MgSiN2 (I-42d): the thickness of a film with (110) faces required for a prescribed ionisation energy

To determine at which thickness of a film with (110) faces the ionisation energy of MgSiN2 (I-42d) comes to 6.30 eV (within 0.02 eV), we performed a series of PBE0@PBE calculations with GPAW. Structural relaxation preceded these calculations and was done with PBEsol. Runs can be carried out only at 4.9, 6.5, 8.1 and 9.8 Å, with no intermediate settings.

At 9.8 Å, the initial run returns 6.64 eV. With the first run placed at one end of the range of settings and its result too high, all remaining candidates lie on a single side. Among them, 6.5 Å comes next, and it gives 6.53 eV. This moves toward the target without reaching it, and the next run, further on at 4.9 Å, yields 6.31 eV. The value is within the tolerance, which ends the search.